## Finding the thickness of a film with (10-10) faces at which AlN (wurtzite) attains a chosen mean nearest-neighbour distance

At what thickness of a film with (10-10) faces does AlN (wurtzite) reach a mean nearest-neighbour distance of 1.847 Å, within 0.002 Å? I addressed this with a series of SevenNet-0 calculations in SevenNet 0.13.0. Calculations can be carried out only at the following settings: 8.1, 10.8, 13.5 and 16.3 Å.

I began at 8.1 Å and obtained 1.826 Å. My first run, at an end of the range of settings, fell short of the target. With every remaining setting on one side of it, I continued with 13.5 Å and obtained 1.857 Å. The runs at 8.1 Å and 13.5 Å fall on either side of the target. I therefore tried 10.8 Å, in between, and found 1.846 Å. With this value inside the tolerance, I stopped the search after three runs in total.